The task: find the biaxial strain in the (0001) plane that gives Al2SbAs (R3m) a volume per atom of 27.08 Å³, within 0.06 Å³. We calculate with PBE in the unnamed code. We restrict the search to the settings we can compute, which are -1.6, -0.8, 0, +0.8 and +1.6 %.

At 0 % the calculation gives 26.75 Å³. Physics points the way here: stretching a crystal usually gives it more volume. With the value too low, we pick +0.8 %. The result is 27.07 Å³. This lies within the tolerance of the target, so the search ends.